Among 10 films that contain silver, I wanted one with a work function of 5.0 eV, to within 0.1 eV. The work function was calculated with r2SCAN in the unnamed plane-wave code for one candidate at a time.

For each candidate, the mean nearest-neighbour distance from earlier calculations is as follows.

```
candidate           crystal structure                     film  mean nearest-neighbour distance (Å)
In4CuAg(100)                     I422                   10.2 Å                               2.7351
Ag4TeSe5(110)                    I4/m                   12.3 Å                               2.6848
SrZn2Ag(110)                   P4/mmm                   12.1 Å                               2.8124
Sr3Zn3Ag4Au11(100)                  –  11 Å, Ag at the surface                               2.7843
ZrAg5(110)                     P4/mmm                    4.1 Å                               2.8497
AlAgO2(10-10)                    R-3m                    5.0 Å                               1.8358
Zn2Ag(10-10)                 P6_3/mmc                   13.1 Å                               2.5878
ZrHfAg(001)                         –  12 Å, Hf at the surface                               2.9760
BaMgAgGe2(100)                  I-4m2                    6.8 Å                               2.7554
Ag2Pd7(10-10)                   P-31m                    8.3 Å                               2.6979
```

Earlier results for films that contain silver show that those with a larger mean nearest-neighbour distance mostly have a smaller work function. I used this to guide the choice.

1. I started with In4CuAg(100), which gives 4.1 eV.
2. That is too low, so next is a crystal with a smaller mean nearest-neighbour distance: Zn2Ag(10-10), with 2.5878 Å. It gives 4.3 eV.
3. Below the target, so I went to a smaller mean nearest-neighbour distance. AlAgO2(10-10) (1.8358 Å) gives 4.9 eV.

That matches the target of 5.0 eV within the tolerance, so this crystal is the one, found after three runs.